Target: a mean nearest-neighbour distance of 2.760 Å for Sr2Al5Ga3 (P2), within 0.003 Å. The setting varied is pressure, and the mean nearest-neighbour distance is calculated with PET-OMat-S using UPET. Only the following settings can be checked: 0, 1, 2, 3 and 4 GPa.

Starting at 0 GPa yields 2.778 Å. At this stage the value is too high. Given that pressure usually brings the atoms closer together, 1 GPa is the setting to try. It returns 2.760 Å. That is within tolerance of the target, so the search stops here.